At which biaxial strain in the (10-10) plane does the mean nearest-neighbour distance of GaIn2Sb3 (P3m1) reach 2.814 Å, within 0.002 Å? Calculations with SevenNet-l3i5 in SevenNet 0.13.0 answer this. Calculations are available only at the following settings: 0, +1.5, +3 and +4.5 %.

A first run at 0 % yields 2.790 Å. The value so far is too low. Since stretching a crystal usually moves its atoms apart, the next setting should lie on the side this indicates, so we try +1.5 %. It gives 2.801 Å. Taking the last two runs and joining them with a straight line, we expect the target at roughly +3.3 %. The closest available setting, +3 %, gives 2.814 Å. The result lies within the tolerance, so no further runs are needed.